### A target mean nearest-neighbour distance sought across crystals of space group P4mm that contain bismuth

The aim is to identify, among 13 crystals of space group P4mm that contain bismuth, a crystal whose mean nearest-neighbour distance is 3.091 Å to within 0.030 Å. Candidates are calculated one after another with PBEsol using VASP.

The mean atomic mass, known for all candidates, is given in the table below.

```
candidate    mean atomic mass (u)
VBiO3                       61.58
NaTi2BiO6                   42.37
CoBiO3                      63.18
In3Ag3Bi2N2                111.40
NdYAu2Bi4                  182.88
FeCoBi2O6                   62.87
Li2PbBiP                    92.21
NaLiFe2Bi2                  93.26
CrBiO3                      61.79
ScBiO3                      60.39
In3Au3Bi2N2                138.13
NaPb2BiO6                   74.24
In3Cu3Bi2N2                 98.11
```

For crystals of space group P4mm that contain bismuth, earlier results indicate that mean atomic mass and mean nearest-neighbour distance mostly rise together. Candidates with a higher mean atomic mass are therefore expected to have a larger mean nearest-neighbour distance.

The first candidate is Li2PbBiP, with a mean nearest-neighbour distance of 2.657 Å. This result is too low. A crystal with a higher mean atomic mass is therefore next. This is In3Au3Bi2N2, with a mean atomic mass of 138.13 u. It gives 2.402 Å. For In3Au3Bi2N2, the value departed from the target against expectation, which indicates that the mean atomic mass is not the only relevant factor. Since the result is below target, NdYAu2Bi4 is chosen for its higher mean atomic mass of 182.88 u. It gives 3.096 Å. The search therefore ends with this crystal, having required three runs in total.